## A search of crystals of four elements for a given mean nearest-neighbour distance

Which of 8 crystals of four elements reaches a mean nearest-neighbour distance of 2.664 Å, within 0.020 Å? Candidates are calculated one after another with PBE+D3 in VASP 6.6.1. Mean atomic mass is already known for each candidate:

| candidate | mean atomic mass (u) |
|---|---|
| Zn3CdTe2S2 (P-4m2) | 78.48 |
| Cd3Br2Cl2F2 (Fmmm) | 67.33 |
| Na2TlAgO2 (I4mm) | 65.04 |
| Ga4Te2SeS (P3m1) | 80.64 |
| La2Cu2PbO6 (I4/mmm) | 64.37 |
| CdHgTeSe (Pmm2) | 129.89 |
| Al4Te2SeS (P3m1) | 59.27 |
| In4TeSeS2 (P3m1) | 91.25 |

Among crystals of four elements, a higher mean atomic mass has mostly gone with a larger mean nearest-neighbour distance in earlier results. The search uses this to choose candidates. Zn3CdTe2S2 is calculated first and gives 2.495 Å. To raise the value, In4TeSeS2 (mean atomic mass 91.25 u, so higher) is tried: 2.657 Å. With this result inside the tolerance, this crystal is the answer. The search ends.